The question is at which biaxial strain in the (001) plane the Fermi velocity of InIr (CsCl type) reaches 3.70 ×10⁵ m/s, within 0.04 ×10⁵ m/s. I answer it with WC calculations in FLEUR MaX-R8.1. The crystal structures were relaxed beforehand with PBE. The set of settings I can compute is fixed to 0, +1, +2 and +3 %, and no other setting can be checked.

My first calculation is at 0 %, with a result of 3.11 ×10⁵ m/s. The first run, at the extreme end of the available settings, gave a result that was too low, so only the settings on one side of it remain. I continue with +1 %, which gives 3.47 ×10⁵ m/s. I estimate the target at about +1.6 % with a straight line through the previous two runs. Running at +2 %, the nearest setting, I obtain 3.62 ×10⁵ m/s. The linear estimate from the last two runs is about +2.5 %. The closest setting is +3 %. It gives 3.82 ×10⁵ m/s. I stop here with no setting inside the tolerance. The results for the adjacent settings +2 % and +3 % lie on either side of 3.70 ×10⁵ m/s. Of these, +2 % comes closer, at 3.62 ×10⁵ m/s. Interpolating linearly between them, I would expect the target at about +2.4 %.